## Finding the shear strain between [100] and [001] that gives SiGe9 (I-4m2) the wanted band gap

To find at which shear strain between [100] and [001] the band gap of SiGe9 (I-4m2) comes to 0.288 eV, within 0.010 eV, we ran calculations with r2SCAN+rVV10 in VASP. Structural relaxation was done in advance with PBEsol, and these calculations start from the relaxed structures. Runs are possible at 0, +0.75, +1.5 and +2.25 % and at no other setting.

The first run, at 0 %, gives 0.556 eV. The starting setting sat at the edge of what is available, and the value it produced is too high. That leaves only settings on one side. Running +0.75 % next gives 0.474 eV. From the last two runs, a linear estimate places the target near +2.45 %. The run at +2.25 %, the nearest available setting, gives 0.287 eV. That is within the accepted range of the target, so the search finishes here.